**Control of formation energy in YAl3N4 (Cm) by share of N replaced by P**

The task is to find the share of N replaced by P at which YAl3N4 (Cm) has a formation energy of −1.374 eV/atom, to within 0.050 eV/atom. Calculations with vdW-DF-C09, run in SIESTA, are used for this. Only the settings 0, 25, 50, 75 and 100 % can be computed.

The search starts at 100 %. The result there is −0.615 eV/atom. An extreme setting was used first, and the value it produced is above the target. Because no setting lies further out, the search proceeds inward to 50 %, which gives −1.059 eV/atom.

A straight line through the last two runs reaches the target at about 15 %. The nearest available setting is 25 %, which gives −1.392 eV/atom. This meets the target: at 25 %, the value is −1.392 eV/atom. The search took three runs.